Bulk modulus of Al2O3 (R-3c) as a function of share of Al replaced by In

For Al2O3 (R-3c), the question is which share of Al replaced by In gives a bulk modulus of 182.8 GPa within 7.0 GPa. Each run is a MACE-MPA-0 calculation in MACE 0.3.16. Calculations are available only at 0, 25, 50, 75 and 100 %.

The search begins at 0 % with a result of 231.9 GPa. A value above the target at the end of the range leaves only one direction open. The run with 50 % comes next and gives 167.2 GPa. The results at 0 % and 50 % enclose the target, so the search continues at 25 %, with 202.4 GPa. Settings 25 % and 50 % are adjacent and their results enclose the target of 182.8 GPa. Neither lies within the tolerance, so the search ends without a match. The nearest result is 167.2 GPa, from 50 %. Interpolating linearly gives about 39 %.